The question here is at which strain along [100] under uniaxial stress the mean nearest-neighbour distance of BaCaTi2O6 (Imm2) reaches 2.0256 Å, within 0.0004 Å, and calculations with PBE in CP2K 2026.2 are used to answer it. Only the settings -3, -2, -1 and 0 % are open to calculation, which means that the value in question has to be located within this fixed set.

The first run, at 0 %, gives 2.0190 Å. The search began at an end of the available settings, where the result proved too low. With every remaining option on the opposite side, the natural next step was -1 %, and it produced 2.0225 Å. The last two runs, joined by a straight line, suggest that the target is reached at about -1.9 %. We therefore take -2 %, the nearest setting, and obtain 2.0254 Å. The result falls within the tolerance of the target, and the search is complete after three runs.